Candidates from a set of 16 crystals that contain indium are calculated one at a time with WC in SIESTA, until one shows an effective hole mass of 0.72 mₑ within 0.10 mₑ. Before these calculations, the crystal structures are relaxed with PBEsol. The table below lists the band gap of each candidate from earlier calculations.

```
candidate     structure  band gap (eV)
MgAlInO4            R3m           2.53
Al4GaInP6          C222           1.46
LaIn2PO6          P-3m1           0.79
LaIn2SbO6         P-3m1           0.79
GaIn4P5             R3m           0.55
AlInS3              R32           1.52
TaNbIn2O8            P2           3.27
LaYIn2O6           P3m1           1.45
YAl2InN4            R3m           1.11
InP         zinc blende           0.73
Sc3InN4            R-3m           0.59
Al3Ga2InP6         P31m           1.45
Sc5InN6            P2/m           0.43
Al3InO6              Cm           3.06
Y2ScInN4            R3m           0.76
AlInP2             P3m1           1.38
```

Earlier results for crystals that contain indium show that those with a larger band gap mostly have a larger effective hole mass, and this trend guides the choice among the candidates.

For InP, the first candidate, we obtain an effective hole mass of 0.13 mₑ. Being below the target, this points to a crystal with a larger band gap, and YAl2InN4, at 1.11 eV, yields 0.64 mₑ. This crystal meets the requirement, and no further candidates need checking.